What biaxial strain in the (0001) plane puts the strain normal to the plane of Cu (hcp) at 0.6 %? Within 0.1 % is good enough. We try settings one by one with PBE in SIESTA. We can't pick any setting we like. We can run at -2, -1, +1 and +2 %, and only there.

Start with +2 %. It comes out at -1.5 %. The last value was too low. We know a crystal that is stretched in a plane usually gets thinner across it. That tells us the side to search. +1 % is next, and it gives -0.6 %. Put a straight line through those two points. The target sits at roughly -0.3 %. We run -1 %, the nearest setting, and get 0.6 %. That is close enough to 0.6 %. The search is done after three runs.